Calculations with r2SCAN in VASP are carried out at several values of the pressure until the density of Ta2Al3C4 (P6_3/mmc) lies within 0.020 g/cm³ of 8.220 g/cm³. Only the settings 0, 2.5, 5, 7.5 and 10 GPa may be used for the runs.

The first calculation, at 0 GPa, yields 8.130 g/cm³. The search has so far produced a value that is too low. Because pressure raises the density, it proceeds to 2.5 GPa, where the result is 8.219 g/cm³. The result meets the target within the tolerance, and the search stops here, after two runs.